Screening films with (100) faces for a specified work function

For 12 films with (100) faces, the aim was to find one with a work function of 6.4 eV, within 0.1 eV. The work function was obtained one candidate at a time, with r2SCAN+rVV10 in the unnamed plane-wave code. For each candidate the mean nearest-neighbour distance was known beforehand from earlier calculations, as shown in the following table.

| candidate | crystal structure | film | mean nearest-neighbour distance (Å) |
|---|---|---|---|
| CeCo2Si2(100) | I4/mmm | 7.8 Å | 2.349 |
| IrO2(100) | rutile | 6.8 Å | 1.941 |
| Cu3SbTe4(100) | I-42m | 15.1 Å | 2.553 |
| GaNi7P2(100) | I4/mmm | 3.6 Å | 2.219 |
| TaWMo(100) | I4mm | 4.8 Å | 2.585 |
| NiSn(100) | Pnma | 8.8 Å | 2.513 |
| CoNi2Si6(100) | Immm | 3.8 Å | 2.279 |
| NiPdSi2(100) | Pmn2_1 | 8.5 Å | 2.292 |
| NiRuGe2(100) | P2_1 | 14.3 Å | 2.409 |
| Ru3W3S2O10(100) | – | 10 Å, S at the surface | 1.969 |
| NiGe(100) | Pnma | 10.6 Å | 2.337 |
| La2Ni2Sn(100) | P4/mbm | 7.5 Å | 2.583 |

Earlier results for films with (100) faces show that those with a larger mean nearest-neighbour distance mostly have a smaller work function, and this was used to guide the choice of candidates.

1. A value of 2.6 eV was obtained for La2Ni2Sn(100), the first candidate.
2. To bring the result up, IrO2(100) was taken next, as its mean nearest-neighbour distance of 1.941 Å is smaller. It gave 6.4 eV.

With this value the target of 6.4 eV is reached within the tolerance, and this crystal was taken as the answer after two runs.